### Finding a crystal with a given effective hole mass among crystals that contain germanium

Among 10 crystals that contain germanium, we look for one with an effective hole mass of 0.54 mₑ ± 0.10 mₑ. Candidates are calculated one by one with PBE in CP2K 2026.2. Known minimum direct gaps from earlier calculations, one per candidate:

| candidate | structure | minimum direct gap (eV) |
|---|---|---|
| Zr2HfGeO8 | I-4 | 4.21 |
| Si5Ge9 | R3m | 0.49 |
| HfGeO4 | I-4m2 | 2.89 |
| Si2GeSnO8 | P2/m | 1.98 |
| Al2Ga2GeO8 | Cm | 2.66 |
| ZrHfGe2O8 | I-4m2 | 3.96 |
| Si4GeSnO12 | C2 | 3.63 |
| Si4Ge5Sn | I-4m2 | 0.36 |
| GaAuGeSe4 | I-4 | 0.50 |
| Hf3Ge3N8 | P-6 | 1.45 |

Among crystals that contain germanium, a larger minimum direct gap has mostly gone with a larger effective hole mass in earlier results, and the search uses this. We begin with Si4GeSnO12. Its effective hole mass comes out as 2.99 mₑ. The value is too high. Moving to a smaller minimum direct gap, we take Hf3Ge3N8, whose minimum direct gap is 1.45 eV, and obtain 1.31 mₑ. A straight line through the two latest results reaches the target at a minimum direct gap near 0.45 eV. Si5Ge9 has the closest minimum direct gap of the remaining crystals, 0.49 eV, and yields 0.09 mₑ. Drawing a straight line through the last two points gives a minimum direct gap of about 0.84 eV for the target. GaAuGeSe4, with 0.50 eV, is the nearest remaining candidate and gives 0.18 mₑ. The search is complete without a hit. Its guiding rule, applied to the results, places the minimum direct gap of the wanted crystal between 0.50 eV and 1.45 eV. All untried candidates fall outside this window. The closest value, 0.18 mₑ, was found for GaAuGeSe4.